## Screening films with (101) faces that contain silicon for a given work function

Target: a work function of 5.06 eV, within 0.04 eV, among 9 films with (101) faces that contain silicon. Candidates are computed one by one using PBEsol in GPAW.

Earlier calculations give the mean nearest-neighbour distance of each candidate:

```
candidate      crystal structure                    film  mean nearest-neighbour distance (Å)
Re2Si(101)                I4/mmm                  11.1 Å                                2.511
W3Si4Ge2(101)                  –  9 Å, Ge at the surface                                2.570
NiRuSi4(101)              P4/mmm                   9.5 Å                                2.333
LaMn2Si2(101)             I4/mmm                  11.1 Å                                2.471
WSi2(101)                 I4/mmm                  11.9 Å                                2.561
Ta2Si(101)                I4/mcm                   9.7 Å                                2.568
W3Si4As2(101)                  –  9 Å, As at the surface                                2.577
CoPtSi4(101)              P4/mmm                   9.6 Å                                2.325
Zr2Si(101)                I4/mcm                   6.2 Å                                2.703
```

For films with (101) faces that contain silicon, earlier results mostly pair a larger mean nearest-neighbour distance with a smaller work function, and this guides the search. For W3Si4Ge2(101), the first candidate, the result is 4.90 eV. Since the value is too low, we pick Re2Si(101) with its smaller mean nearest-neighbour distance (2.511 Å) and obtain 4.46 eV. Re2Si(101) took the value further from the target despite its mean nearest-neighbour distance, so the rule of thumb has limits here. We continue. Since the value is too low, we pick NiRuSi4(101) with its smaller mean nearest-neighbour distance (2.333 Å) and obtain 5.03 eV. That matches 5.06 eV within tolerance, and this crystal is the one looked for, found after three runs.